The question here is at which shear strain between [1-100] and [0001] the maximum zone-centre phonon frequency without LO shift of SiO2 (P3_221) reaches 1065.4 cm⁻¹, within 1.0 cm⁻¹. I answered it with rigid-ion Morse calculations in LAMMPS. The set of possible settings is 0, +2.25, +4.5 and +6.75 %, and no others can be run.

At 0 %, the first run gives 1052.1 cm⁻¹.
The first result, taken at the outermost setting, was under the target. The search can only move one way from there, so +2.25 % followed, giving 1058.7 cm⁻¹.
The last two runs define a straight line. This line reaches the target at roughly +4.5 %. The run at the nearest setting, +4.5 %, gives 1066.0 cm⁻¹.
This result is within the tolerance of the target. The search ends here.